Calculations with PBE in VASP are used to find out at which pressure the effective electron mass of LaScAl2O6 (P4/mmm) equals 0.76 mₑ, to within 0.01 mₑ. Calculations are possible at 0, 5, 10 and 20 GPa. Settings in between these values are not covered.

A first run is made at 0 GPa. It gives 0.82 mₑ.
With the first run at the edge of the available settings already too high, the search can only continue in one direction. It proceeds to 10 GPa, where the result is 0.76 mₑ.
That is close enough to the target of 0.76 mₑ, and the search stops after two runs.